**Setting the density of CoSi2 (fluorite) by varying the pressure**

We seek the pressure at which CoSi2 (fluorite) has a density of 5.03 g/cm³. A deviation of 0.02 g/cm³ is accepted. The density is calculated with MACE-MPA-0, using MACE. Runs are possible at 0, 5, 10, 15 and 20 GPa, and at no other setting.

The search starts at 0 GPa, which gives 4.91 g/cm³.

So far the result is too low. It is known that pressure raises the density. The search therefore moves to 5 GPa. The value there is 5.03 g/cm³.

This lies within the tolerance of the target, so the search ends.